We look for the share of Sb replaced by As at which the lattice parameter a of GaSb (zinc blende) reaches 5.87 Å, within 0.02 Å, and answer this with PET-OMat-S calculations in UPET 0.3.1. We restrict the search to 0, 25, 50, 75 and 100 %, since the setup allows runs at these settings only.

At 50 %, the first calculation yields 5.99 Å. Since the value is too high and one point gives no direction, we make a second run at 0 %. It yields 6.22 Å. By a linear estimate, the target lies at about 76 %. The run at 75 %, the nearest available setting, gives 5.88 Å. That meets the tolerance, and the search for 5.87 Å ends here.